The pressure is varied for LaScO3 (C2/m). The aim is a lattice parameter b of 3.77 Å, with a tolerance of 0.01 Å. VASP computes each run with PBE. Only the following settings can be computed: 0, 3, 6, 9 and 12 GPa.

We start at 0 GPa. The result is 3.80 Å. The value so far is too high. We know that pressure usually shortens the lattice parameters. The next setting is therefore 6 GPa. It gives 3.74 Å. A straight line through the last two runs reaches the target at about 3.0 GPa. The nearest available setting is 3 GPa. It gives 3.77 Å. The target of 3.77 Å is met within the tolerance. The search stops here.